The task is to find the pressure at which the basal-plane thermal expansion coefficient at 300 K of MgSiO3 (R-3) reaches 4.5 ×10⁻⁶/K, to within 0.1 ×10⁻⁶/K. Calculations with PBEsol in VASP are used to answer it. For this study, calculations are possible at 0, 3, 6 and 9 GPa and at no other setting.

Starting at 0 GPa, the value obtained is 5.6 ×10⁻⁶/K. Because the first setting was at the edge of the range and its value was too high, the remaining settings all lie in one direction. 3 GPa follows and returns 5.2 ×10⁻⁶/K. A straight line through the last two runs suggests 8.3 GPa. The nearest setting that can be used is 9 GPa, giving 4.5 ×10⁻⁶/K. This is within tolerance of the target, so the search ends after three runs.

The table below lists each run in turn, from first to last.

```json
[
  {"pressure (GPa)": 0, "basal-plane thermal expansion coefficient at 300 K (×10⁻⁶/K)": 5.6},
  {"pressure (GPa)": 3, "basal-plane thermal expansion coefficient at 300 K (×10⁻⁶/K)": 5.2},
  {"pressure (GPa)": 9, "basal-plane thermal expansion coefficient at 300 K (×10⁻⁶/K)": 4.5}
]
```